Dependence of the minimum direct gap of HfSnO4 (Cmmm) on strain along [010] under uniaxial stress

Calculations with rSCAN in VASP 6.6.1 are used to find the strain along [010] under uniaxial stress at which HfSnO4 (Cmmm) has a minimum direct gap of 2.943 eV, within 0.006 eV. The calculations were performed on structures relaxed in advance with PBEsol. The available settings are limited to -2, -1, 0, +1 and +2 %.

The search is started at 0 %, where 3.015 eV is obtained. The value exceeds the target. Since the direction is not known from a single run, a second run is made at -1 %, giving 3.043 eV.

The last two runs, joined by a straight line, point to about +2.6 %. The nearest setting that can be used is +2 %, where 2.947 eV is found. This lies within the tolerance of the target, and the search is stopped here.